We want to find which of 11 sheets that contain zirconium has a minimum direct gap of 0.58 eV, within 0.02 eV. We calculate the minimum direct gap for one candidate at a time with LDA in GPAW.

The following table shows the mean nearest-neighbour distance of the candidates, which earlier calculations provide.

\begin{tabular}{lr}
\hline
candidate & mean nearest-neighbour distance (Å) \\
\hline
Zr2HfSe6 & 2.6374 \\
ZrI2 & 2.8822 \\
ZrO2 & 2.0819 \\
ZrHf4S10 & 2.5111 \\
ZrBr2 & 2.7018 \\
CeZrS2O2 & 2.3296 \\
Zr2PtSe6 & 2.5549 \\
ZrHfSeS3 & 2.5317 \\
ZrHfAs2I2 & 2.7600 \\
ZrCl2 & 2.5640 \\
Zr2PtSnS8 & 2.4375 \\
\hline
\end{tabular}

Earlier results for sheets that contain zirconium show that those with a larger mean nearest-neighbour distance mostly have a smaller minimum direct gap. I use this to guide the choice.

The first candidate is ZrHfSeS3, and its minimum direct gap is 0.65 eV. With the result above the target, we turn to a larger mean nearest-neighbour distance. The candidate Zr2PtSe6 has a mean nearest-neighbour distance of 2.5549 Å and gives 0.90 eV. For Zr2PtSe6, the result departs from the target, which the rule of thumb does not predict. Other factors besides the mean nearest-neighbour distance play a role, so we continue. Because the result is too high, we move to a larger mean nearest-neighbour distance and choose Zr2HfSe6 (2.6374 Å). Its result is 1.08 eV. The result for Zr2HfSe6 moves away from the target, against the rule of thumb, so the mean nearest-neighbour distance is not all that counts. We continue the search. Since the last value is too high, the next candidate is ZrBr2, with a larger mean nearest-neighbour distance of 2.7018 Å. We obtain 0.59 eV. The result falls within the tolerance, so this is the crystal the search is after.